This search finds the share of Sr replaced by Ba that gives SrO (rock salt) a band gap of 1.81 eV, within 0.02 eV. Each run is an LDA calculation in SIESTA 5.4.2. No setting other than 0, 25, 50, 75 and 100 % can be run.

Run one, at 0 %: 3.09 eV. Starting from an end of the range gave a value that was too high. All remaining settings lie on one side, and 50 % is next. The result is 1.87 eV. The last step went the right way but not far enough. The next run, further on at 100 %, gives 1.72 eV. A straight line through the two latest results meets the target near 70 %, so the next run uses 75 % and gives 1.81 eV. The result lies close enough to 1.81 eV, within the tolerance, and the search is complete.

All runs described above are listed below in the order they were made.

| share replaced (%) | band gap (eV) |
|---|---|
| 0 | 3.09 |
| 50 | 1.87 |
| 100 | 1.72 |
| 75 | 1.81 |